The aim is a mean nearest-neighbour distance of 2.1251 Å for Sr2RuSnO6 (I4/m), with a tolerance of 0.0007 Å. The required strain along [001] under uniaxial stress is located by a series of PBE calculations in VASP. The settings considered here are restricted to -1.6, -0.8, 0, +0.8 and +1.6 %.

Starting at 0 %, the calculation gives 2.1325 Å.

It is known that stretching a crystal usually moves its atoms apart. With the current value too high, the calculation was therefore repeated at -0.8 %, which yielded 2.1290 Å.

A straight line through the last two runs reaches the target at about -1.69 %. The nearest available setting, -1.6 %, gives 2.1254 Å.

The target is thus reached within the tolerance, and the search was completed after three runs.